### Search over pressure for a set lattice parameter c of Li2AsCl (P-6m2)

Goal for Li2AsCl (P-6m2): find the pressure that gives a lattice parameter c of 11.29 Å, to within 0.03 Å. Runs are done in the unnamed code at the PBEsol level. The available settings are 0, 2, 4, 6 and 8 GPa, and no others can be run.

Beginning with 6 GPa, the value comes out at 11.17 Å.

Current value too low. As pressure usually shortens the lattice parameters, 4 GPa is the setting to try now. It gives 11.29 Å. That is within the tolerance of the target, so the search stops here.